### Picking one of the crystals that contain titanium by its formation energy

In this exercise we look among 10 crystals that contain titanium for one with a formation energy of -0.76 eV/atom, within 0.10 eV/atom. The formation energy is calculated for one candidate at a time with LDA in Quantum ESPRESSO.

The following table shows the volume per atom for each candidate, as obtained in earlier calculations.

| candidate | structure | volume per atom (Å³) |
|---|---|---|
| TiSi2O6 | C222 | 15.229 |
| TiW | Fd-3m | 15.262 |
| TiNi2PtSi4 | Pm | 13.213 |
| Zr3TiSe8 | Pmm2 | 22.033 |
| Ba2ZrTiO6 | P4/mmm | 13.281 |
| TiMo | R-3m | 15.262 |
| Mg2TiGeO6 | R3 | 9.717 |
| TiAlRu2 | Heusler | 13.364 |
| TiAlWMo | F-43m | 14.924 |
| Zr2HfTiO8 | Immm | 11.694 |

For crystals that contain titanium, earlier results suggest that a larger volume per atom mostly goes with a higher formation energy. This trend helps us decide which candidate to try next.

1. The first candidate is Mg2TiGeO6, and the calculation gives -2.90 eV/atom.
2. Because the value is below the target, we look for a larger volume per atom and take TiAlRu2 (13.364 Å³). Its result is -0.75 eV/atom.

With this result the search is over, because this crystal is the one being sought.